Determination of the strain along [001] under uniaxial stress at which AlP (zinc blende) attains a target band gap

For AlP (zinc blende), the strain along [001] under uniaxial stress giving a band gap of 1.84 eV, with a tolerance of 0.01 eV, was searched for. The calculations were carried out at the r2SCAN+D4 level using VASP. Runs are available at 0, +0.8, +1.6 and +2.4 % only.

The first run, at +2.4 %, gave 1.81 eV. A value below the target was obtained in the first run, which used a setting at one end of the range. The search is therefore continued on the one remaining side, with +0.8 %. The result is 1.87 eV. Drawing a straight line through the last two points yields about +1.60 % for the target. The next run was therefore performed at +1.6 %, giving 1.84 eV. The target of 1.84 eV is thus met within the tolerance, and the search is ended after three runs.